Question: which biaxial strain in the (100) plane brings the maximum zone-centre phonon frequency without LO shift of VZn2Al (P4/mmm) to 327 cm⁻¹, within 1 cm⁻¹? We use PBE calculations in GPAW to find out. The available settings are -3, -2, -1 and 0 %. No other values can be used.

We start at -3 %. The result is 351 cm⁻¹. The first run used the setting at one end of the range, and its value is too high. Only settings on one side are left. The next run uses -1 %. It gives 335 cm⁻¹. A straight line through the last two points crosses the target near 0.0 %. The closest setting we can run is 0 %. It gives 327 cm⁻¹. At 0 % we get 327 cm⁻¹. This meets the target of 327 cm⁻¹. It took three runs.

The next table shows every run described above, in order.

```
strain (%)	max. phonon at Γ, no LO shift (cm⁻¹)
-3	351
-1	335
0	327
```